**Solution sheet: longitudinal speed of sound of crystals of space group P4/mmm**

The candidates are 10 crystals of space group P4/mmm. The goal is a longitudinal speed of sound of 4.23 km/s, within 0.03 km/s. We calculate the longitudinal speed of sound of one candidate after another, with EAM in LAMMPS. The candidates and their known mean atomic mass are listed here.

| candidate | mean atomic mass (u) |
|---|---|
| Fe6PdPt | 79.6 |
| FeCoPd2 | 81.9 |
| Co2PdPt | 104.8 |
| Ta3Mo | 159.7 |
| CuPt | 129.3 |
| MgZr2Ti | 63.7 |
| FeCo2Cu | 59.3 |
| FeNi6Pt | 75.4 |
| CoPt | 127.0 |
| Fe2CoNi4Pd | 64.0 |

Among crystals of space group P4/mmm, earlier results link mean atomic mass and longitudinal speed of sound. A higher mean atomic mass mostly means a lower longitudinal speed of sound. We pick candidates on that basis. Start with FeCo2Cu. The result is 4.98 km/s. Too high. Next is Co2PdPt, whose mean atomic mass is higher (104.8 u). The result is 4.72 km/s. That is too high. So a crystal with a higher mean atomic mass is next: CuPt, with 129.3 u. It gives 3.96 km/s. A linear estimate from the last two results gives a mean atomic mass of about 120.6 u. The closest remaining candidate is CoPt (127.0 u). Its result is 4.46 km/s. Step back over the results. The rule and the values so far bound the mean atomic mass from 127.0 u to 129.3 u. No untried candidate fits inside these bounds. Best value reached: 4.46 km/s, for CoPt. Runs made in total: four runs.